We sought the share of Se replaced by Te at which the lattice parameter a of MgSe (rock salt) reaches 5.4606 Å, within 0.0200 Å, using PBEsol calculations in the unnamed plane-wave code. Runs can be carried out only at 0, 25, 50, 75 and 100 %, with no intermediate settings.

At 100 %, the initial run returns 5.9055 Å. With the first run placed at one end of the range of settings and its result too high, all remaining candidates lie on a single side. Among them, 50 % comes next, and it gives 5.6979 Å. Moving in the same direction to 0 %, since the last step had not gone far enough, we find 5.4496 Å. This agrees with the target of 5.4606 Å within the tolerance, and the search therefore ends here.